### A screen of crystals of space group C2/c for a target minimum direct gap

The question here is which of 10 crystals of space group C2/c has a minimum direct gap of 2.752 eV to within 0.100 eV. We calculate the minimum direct gap candidate by candidate with PBE, using SIESTA.

Each candidate's volume per atom is already available from earlier calculations, and we list these values here.

```
candidate,volume per atom (Å³)
Y2ZrO5,14.51
NaScSi2O6,11.69
NaAlSi2O6,10.41
Ga2O3,13.51
Ba2ZnO3,17.99
Al2O3,11.88
Li2HfO3,10.26
NaVO3,14.62
NaInSi2O6,12.07
Zr3HfSe8,24.49
```

Among crystals of space group C2/c, a larger volume per atom has mostly gone together with a smaller minimum direct gap in earlier results. This trend guides which candidate we try next. The first candidate is Al2O3, with a minimum direct gap of 4.519 eV. This is too high, so we turn to a crystal with a larger volume per atom: Ba2ZnO3, whose volume per atom is 17.99 Å³. It gives 2.804 eV. This is within the tolerance of the target value, so this crystal is the one we were looking for, found after two runs.